The aim is to find the biaxial strain in the (0001) plane that brings the mean nearest-neighbour distance of Al3GaO6 (R-3) to 1.8709 Å, to within 0.0020 Å. Each run is a calculation with PET-MAD-S 1.6 in UPET. Calculations are available only at -2, -1, 0, +1 and +2 %.

The search begins at 0 %, which gives 1.8646 Å. The value found up to this point is too low. Stretching a crystal usually moves its atoms apart, so the search moves to +1 %, where the result is 1.8759 Å. No available setting meets the target of 1.8709 Å. Its value lies between the results for the neighbouring settings 0 % and +1 %, but both miss the tolerance. The nearest is +1 %, at 1.8759 Å, and a linear interpolation places the target at about +0.6 %.